# Picking one of the crystals that contain aluminium by its effective electron mass

Among 10 crystals that contain aluminium, we look for an effective electron mass of 0.57 mₑ. Anything within 0.01 mₑ will do. The effective electron mass comes from LDA calculations in GPAW, done for one candidate after another. Before these calculations, each structure was relaxed with PBEsol. We already know the minimum direct gap of every candidate from earlier calculations. Here they are.

| candidate | minimum direct gap (eV) |
|---|---|
| Al6TeO12 (R-3) | 3.365 |
| YAlGa2N4 (P-42m) | 2.265 |
| Al8As5P3 (Pm) | 1.260 |
| Al12BiSb4AsP6 (Cm) | 0.421 |
| Al4SbAs2P (Pmm2) | 0.701 |
| AlInO3 (R3c) | 2.391 |
| AlGa2BN4 (Pm) | 3.054 |
| ScAlO3 (R32) | 4.416 |
| MgAl2O4 (spinel) | 5.248 |
| AlGa3O6 (Cm) | 2.711 |

In earlier results for crystals that contain aluminium, minimum direct gap and effective electron mass mostly rise together. So we pick candidates by their minimum direct gap.

1. We start with ScAlO3. The result is 1.79 mₑ.
2. Above the target, so the next candidate should have a smaller minimum direct gap. Al12BiSb4AsP6, at 0.421 eV, gives 0.15 mₑ.
3. Fit a straight line to the last two points. The target falls at a minimum direct gap of roughly 1.444 eV. We pick Al8As5P3 (1.260 eV), the nearest one left. We get 0.31 mₑ.
4. Draw a straight line through the last two results. It puts the target at a minimum direct gap of about 2.623 eV. Of the candidates left, AlGa3O6 comes nearest, at 2.711 eV. It gives 0.28 mₑ.
5. With AlGa3O6, we got further from the target, not closer. The rule of thumb failed here. Other factors matter besides the minimum direct gap. The search continues. Since the value is too low, a crystal with a larger minimum direct gap is chosen next. This is Al6TeO12, with 3.365 eV, and it gives 0.57 mₑ.

That is our crystal. In total we made five runs.